To find the biaxial strain in the (111) plane that brings the strain normal to the plane of Si5Ge3 (P-43m) to 0.63 % (within 0.10 %), I ran a series of Tersoff calculations with LAMMPS. The settings available are -2.4, -1.2, +1.2 and +2.4 %. No other values can be run.

A first calculation at +1.2 % comes out at -0.54 %.
At this point the result is too low. The physics helps here: a crystal that is stretched in a plane usually gets thinner across it. So -1.2 % is the sensible next step, and it returns 0.59 %.
The result is within the tolerance around the target, which ends the search after two runs.